The question was at which pressure the lattice parameter a of GeO2 (rutile) reached 4.3931 Å, within 0.0040 Å. It was answered with rigid-ion Morse calculations in LAMMPS. Runs were available for 0, 2, 4 and 8 GPa, and only for these.

The first run, at 0 GPa, gave 4.4263 Å. The value so far was too high. Because pressure usually shortens the lattice parameters, the next run used 2 GPa, which gave 4.4145 Å.

A straight line through the last two runs reached the target at about 5.6 GPa. The nearest available setting was 4 GPa, which gave 4.4033 Å. The last step went the right way but not far enough, so 8 GPa, further on, was run next. It gave 4.3823 Å. For the target of 4.3931 Å, the search stopped at the neighbouring settings 4 GPa and 8 GPa, whose results lay on opposite sides of it and outside the tolerance. Of these, 4 GPa came closer, with 4.4033 Å. A straight-line estimate between the two gave about 5.9 GPa.

The table below lists each run described above, in chronological order.

| pressure (GPa) | a (Å) |
|---|---|
| 0 | 4.4263 |
| 2 | 4.4145 |
| 4 | 4.4033 |
| 8 | 4.3823 |